This section asks what biaxial strain in its plane brings the work function of TaSnTe4 (single layer) to 4.837 eV. A tolerance of 0.010 eV applies, and the calculations use RPBE+SOC in GPAW. The crystal structures were relaxed beforehand with PBEsol. Calculations are available only at 0, +1, +2 and +3 %.

Starting at 0 %, the calculation returns 4.750 eV. The opening run, at an outermost setting, returned a value below the target. All remaining candidates lie on one side of it. The search continues with +1 %, which gives 4.811 eV.

The direction was correct, but the step was too short. The search continues at +2 %, which yields 4.864 eV. The search ends without a setting inside the tolerance. The target of 4.837 eV falls between the results for the adjacent settings +1 % and +2 %. The better of these is +1 %, which gives 4.811 eV. Interpolating linearly between them gives roughly +1.5 %.